# Finding the biaxial strain in the (001) plane at which AlCl3 (C2/m) has the volume per atom we want

Here is the question. At which biaxial strain in the (001) plane does the volume per atom of AlCl3 (C2/m) reach 22.2 Å³, within 0.1 Å³? We answer it with PBE+D3(BJ) calculations in Quantum ESPRESSO. The catch is that runs exist for -2, -1, 0, +1 and +2 % and for nothing in between.

The first run is at +2 %. It gives 23.0 Å³. Right now we are too high. From physics, stretching a crystal usually gives it more volume. So the next run should use 0 %. That run gives 22.2 Å³. This meets the target 22.2 Å³ within the tolerance. No more runs are needed.